Calculations with LDA (VWN) in FLEUR are used to search 12 crystals that contain germanium for one with a minimum direct gap of 0.454 eV, within 0.080 eV. Only one candidate is calculated at a time. The calculations were performed on structures previously relaxed with PBE. For all candidates, the mean atomic mass is known in advance. The values are as follows.

| candidate | mean atomic mass (u) |
|---|---|
| TiGeO4 (Cmmm) | 30.7 |
| Si2GeSnO8 (Immm) | 31.3 |
| GeSn3O8 (Cmmm) | 46.4 |
| GeTe (rock salt) | 100.1 |
| HfGeO4 (Cmmm) | 52.5 |
| Zn2GeSnO6 (R3) | 41.8 |
| ZrGeO4 (Cmmm) | 38.0 |
| SiGeS4 (I-4) | 38.2 |
| SiGe (Imm2) | 50.4 |
| Mg2SiGeO6 (R3) | 24.5 |
| Si6GeSn (R3m) | 45.0 |
| GeTe (R3m) | 100.1 |

For crystals that contain germanium, earlier results indicate that the minimum direct gap is mostly smaller where the mean atomic mass is higher. This trend is used in choosing the next candidate.

1. A first calculation is made for Si2GeSnO8, giving 2.096 eV.
2. A value above the target calls for a crystal with a higher mean atomic mass. The choice falls on HfGeO4 (52.5 u), which yields 1.362 eV.
3. As the result is too high, GeTe (rock salt) is taken next, its mean atomic mass of 100.1 u being higher. The calculation gives 0.401 eV.

Since the target of 0.454 eV is met within the tolerance, this crystal is taken as the answer.